This search covers 12 crystals of space group I-4. The target is a minimum direct gap of 1.2 eV, within 0.2 eV, calculated with r2SCAN in VASP 6.6.1 for one candidate at a time. The crystal structures had been relaxed beforehand with a different method, PBEsol. The table below gives the known mean atomic mass of every candidate.

<table>
<tr><th>candidate</th><th>mean atomic mass (u)</th></tr>
<tr><td>LiIn2AgTe4</td><td>106.86</td></tr>
<tr><td>AlGa4As5</td><td>68.05</td></tr>
<tr><td>Zn4SiSnO8</td><td>38.31</td></tr>
<tr><td>ScNbGe2O8</td><td>34.26</td></tr>
<tr><td>BPO4</td><td>17.63</td></tr>
<tr><td>CdCu2SnS4</td><td>60.81</td></tr>
<tr><td>BaCaWMoO8</td><td>48.77</td></tr>
<tr><td>Lu2NbVO8</td><td>51.81</td></tr>
<tr><td>BaMgWMoO8</td><td>47.45</td></tr>
<tr><td>ZrHfGe2O8</td><td>45.25</td></tr>
<tr><td>ZrSi5N8</td><td>24.55</td></tr>
<tr><td>LiZnPO4</td><td>23.90</td></tr>
</table>

Among crystals of space group I-4, a higher mean atomic mass has in earlier results mostly gone with a smaller minimum direct gap. The search makes use of this. Starting with Zn4SiSnO8, the result is 2.4 eV. This is too high, so a crystal with a higher mean atomic mass is taken next: Lu2NbVO8, whose mean atomic mass is 51.81 u. It gives 3.1 eV. The result for Lu2NbVO8 moved away from the target, contrary to the rule of thumb. The mean atomic mass therefore does not decide the matter alone. The search continues. Since the result is too high, AlGa4As5 is chosen next for its higher mean atomic mass of 68.05 u. The result is 1.2 eV. This matches the target of 1.2 eV within the tolerance, so the search is complete.